Which biaxial strain in the (001) plane gives AgMo (Cmmm) a volume per atom of 16.72 Å³, within 0.02 Å³? Calculations with MACE-MPA-0 in MACE settle this. We pick the answer from -1.6, -0.8, 0, +0.8 and +1.6 %, because those are the only settings we can run.

The first run, at 0 %, gives 16.55 Å³. So far the result is too low. We know that stretching a crystal usually gives it more volume, so the next run uses +0.8 % and gives 16.67 Å³.

We keep going the same way and try +1.6 %, which gives 16.79 Å³. We find no setting that hits 16.72 Å³. The results for +0.8 % and +1.6 % sit on either side of it, both outside the tolerance. Of the two, +0.8 % is closer, with 16.67 Å³. A straight line through both results crosses 16.72 Å³ near +1.13 %.

Here are all of these runs in one table, in the order we ran them.

| strain (%) | volume per atom (Å³) |
|---|---|
| 0 | 16.55 |
| 0.8 | 16.67 |
| 1.6 | 16.79 |